We determine, with HSE06 in VASP, the strain along [010] under uniaxial stress at which SiGeO4 (Cmmm) attains a band gap of 4.40 eV to within 0.01 eV. Before these calculations, each structure was relaxed with PBE. Calculations are available only at 0, +1, +2 and +3 %.

The run at 0 % returns 4.68 eV. An end setting was tried first, and its result exceeded the target. Settings on one side are left, so +2 % is run next, yielding 4.49 eV. Linear estimation puts the target at about +2.9 %. The nearest setting available is +3 %, giving 4.41 eV. This is within tolerance of the target, and no further runs are needed.